# Screening crystals of two elements for a specified longitudinal speed of sound

Which of 13 crystals of two elements has a longitudinal speed of sound of 3.7 km/s, within 0.2 km/s? The longitudinal speed of sound is calculated with MACE-MPA-0 in MACE, one candidate at a time.

Earlier calculations give the volume per atom for each candidate, as follows.

| candidate | volume per atom (Å³) |
|---|---|
| Fe4Pd (R-3m) | 12.745 |
| Hf4O (Pm-3m) | 17.963 |
| GeO2 (P4_2/mnm) | 9.728 |
| MgB2 (P6/mmm) | 9.461 |
| TaW7 (Im-3m) | 16.268 |
| MnCo3 (P-6m2) | 10.716 |
| Ga6O (R-3m) | 21.234 |
| CoSb2 (Pa-3) | 20.219 |
| CoGe (CsCl type) | 11.933 |
| NbIr (P4/mmm) | 16.218 |
| V7Co (I4/mmm) | 12.964 |
| HgSe (wurtzite) | 31.079 |
| AuPt3 (Cu3Au type) | 16.121 |

For crystals of two elements, earlier results link a larger volume per atom to a lower longitudinal speed of sound in most cases. The choice follows this rule.

The first candidate is NbIr, with a longitudinal speed of sound of 5.2 km/s. The value lies above the target, so Ga6O is chosen for its larger volume per atom, 21.234 Å³. It yields 3.8 km/s. That is close enough to the target, and this crystal is the one looked for.